At which strain along [010] under uniaxial stress does the transverse strain of TaCrS4 (Cmmm) reach 0.115 %, within 0.020 %? Calculations with PBEsol in VASP answer this. We can run the calculation at -1.5, -0.75, +0.75 and +1.5 % only.

First run: +0.75 %. Result: -0.108 %. So far the value is too low. Since a crystal that is stretched in one direction usually shrinks across it, we move to -1.5 %. The result is 0.262 %. From the last two runs, a straight line puts the target at about -0.61 %. The nearest setting is -0.75 %. There we get 0.117 %. This meets the target 0.115 %. No further runs are needed.